## Using biaxial strain in the (10-10) plane to adjust the band gap of ZnS (P6_3mc)

The question is this. At which biaxial strain in the (10-10) plane does the band gap of ZnS (P6_3mc) reach 2.20 eV, within 0.01 eV? We answer it with calculations using LDA in SIESTA. Not every setting can be computed. The runs are limited to -0.8, 0, +0.8 and +1.6 %.

Our first run is at 0 %. It yields 2.42 eV. The result is too high, but one point alone does not show the direction. A second run at +0.8 % gives 2.31 eV. The last two runs define a straight line. It meets the target at about +1.60 %, so we take the nearest setting, +1.6 %. The result is 2.20 eV. At +1.6 % we obtain 2.20 eV, and the target is met. In total the search took three runs.

The table below lists every run described above, in the order in which it was made.

| strain (%) | band gap (eV) |
|---|---|
| 0 | 2.42 |
| 0.8 | 2.31 |
| 1.6 | 2.20 |